The task is to find the share of Se replaced by Te that brings the volume per atom of Sn4Se3S5 (Pm) to 24.894 Å³, within 0.100 Å³. Calculations with PBE+D3(BJ) in VASP 6.6.1 answer it. We restrict the search to 0, 33.3, 66.7 and 100 %, since the setup allows runs at these settings only.

We begin with a run at 100 %, which gives 25.675 Å³.

At the outermost setting the first run gives a value that is too high. The remaining candidates all lie on one side, and the next run, with 33.3 %, gives 24.532 Å³.

The last two runs define a straight line that meets the target at roughly 54 %. We take 66.7 %, the nearest available setting, and obtain 25.229 Å³.

The target of 24.894 Å³ lies between the results for 33.3 % and 66.7 %, two neighbouring settings, but neither result falls within the tolerance. The closest is 66.7 %, with 25.229 Å³. A straight line between the two results reaches the target at about 51 %.